The target is a lattice parameter c of 49.56 Å for Si2Ge2Sn (R3m), within 0.04 Å, and the setting to find is the pressure. The runs used r2SCAN in the unnamed code. The setup allows runs at 0, 1, 2 and 4 GPa and at no other settings.

Run one, at 0 GPa: 49.96 Å. The value so far is too high. Since pressure usually shortens the lattice parameters, the next run was 1 GPa, which gave 49.75 Å.

A straight line through the last two runs reaches the target at about 1.9 GPa. The nearest available setting is 2 GPa, which gives 49.54 Å. The result is within the tolerance. The search is finished after three runs.